Which of the crystals of three elements has the wanted effective electron mass

Which of 12 crystals of three elements has an effective electron mass of 0.652 mₑ, within 0.030 mₑ? The effective electron mass is calculated for one candidate at a time. The calculations use PBE in SIESTA 5.4.2. The structures came from an earlier relaxation. That relaxation used PBEsol.

The table below shows the band gap for each candidate. These values come from earlier calculations.

\begin{tabular}{lrr}
\hline
candidate & structure & band gap (eV) \\
\hline
Li3AgSe2 & Cmme & 1.20 \\
SrCO3 & Pnma & 4.45 \\
Zr3PbO8 & Cmmm & 1.35 \\
Si3Ge3N8 & Cc & 3.55 \\
Cd5Te4Se & R3m & 0.59 \\
Zn3In2O6 & R3m & 0.77 \\
MgZn5O6 & R3 & 1.36 \\
Zn5Te2S3 & C2 & 1.84 \\
ZrHfO4 & R-3m & 3.44 \\
GaInS3 & R3c & 0.41 \\
ZrHf3Se8 & I-42m & 0.62 \\
Sc3GaN4 & C2/m & 0.56 \\
\hline
\end{tabular}

Earlier results for crystals of three elements show a trend. Those with a larger band gap mostly have a larger effective electron mass. This guides the choice.

The first calculation is for Zn5Te2S3. It gives an effective electron mass of 0.138 mₑ. Too low. The next candidate needs a larger band gap. That is SrCO3, at 4.45 eV. Its result is 1.047 mₑ. Draw a straight line through the last two results. It reaches the target near a band gap of 3.32 eV. The closest remaining candidate is ZrHfO4, with 3.44 eV. Its result is 0.839 mₑ. Consider where the search now stands. Judging by the results and the search rule, the wanted band gap lies between 1.84 eV and 3.44 eV. Every candidate still untried falls outside this interval. The best result so far is that of ZrHfO4. It reached 0.839 mₑ. The search therefore closes without a match.